## Band gap of La2YTaO7 (Cmmm) as a function of pressure

We look for the pressure at which La2YTaO7 (Cmmm) has a band gap of 2.957 eV, within 0.010 eV. The runs use PBEsol in SIESTA. Admissible settings: 0, 2.5, 5, 7.5 and 10 GPa. No intermediate values can be computed.

The search begins at 2.5 GPa, where the value is 3.129 eV. Too high. To find the direction, a second run follows at 0 GPa, with the result 3.176 eV. A line through the last two points meets the target at about 11.6 GPa. The run at 10 GPa, the nearest setting, yields 2.877 eV. A straight line through the last two runs reaches the target at about 7.3 GPa. The nearest available setting is 7.5 GPa, which gives 2.959 eV. The deviation from the target 2.957 eV is within the tolerance. The search ends here.